Finding a suitable effective electron mass among crystals of space group Pmm2

The task is to find, among 13 crystals of space group Pmm2, a crystal whose effective electron mass is 0.11 mₑ, to within 0.02 mₑ. Each candidate is calculated in turn with PBE+D3(BJ) in CP2K. We begin with what is already known. Earlier calculations provide the minimum direct gap for every candidate, and these values are collected here.

```json
[
  {"candidate": "Cd3HgSe2S2", "minimum direct gap (eV)": 0.3},
  {"candidate": "ZnCdSeS", "minimum direct gap (eV)": 0.9},
  {"candidate": "SrSn2PbO6", "minimum direct gap (eV)": 1.7},
  {"candidate": "CaZnAsI", "minimum direct gap (eV)": 1.6},
  {"candidate": "CdPbTeSe", "minimum direct gap (eV)": 1.3},
  {"candidate": "Al4SbAs3", "minimum direct gap (eV)": 0.9},
  {"candidate": "SrZnAsI", "minimum direct gap (eV)": 1.5},
  {"candidate": "CaSn2PbO6", "minimum direct gap (eV)": 1.8},
  {"candidate": "B4PN3", "minimum direct gap (eV)": 1.4},
  {"candidate": "SrCaPI", "minimum direct gap (eV)": 1.1},
  {"candidate": "ZnCdTeSe", "minimum direct gap (eV)": 0.5},
  {"candidate": "ZnSn5O6", "minimum direct gap (eV)": 1.6},
  {"candidate": "CdHgPCl", "minimum direct gap (eV)": 1.2}
]
```

Earlier results for crystals of space group Pmm2 show that those with a larger minimum direct gap mostly have a larger effective electron mass, and this guides the choice of candidates.

First we calculate CdPbTeSe and obtain 0.27 mₑ. This is too high, so a crystal with a smaller minimum direct gap comes next: ZnCdSeS, with 0.9 eV. It gives 0.11 mₑ. With this result the search ends: this crystal is the one that was looked for.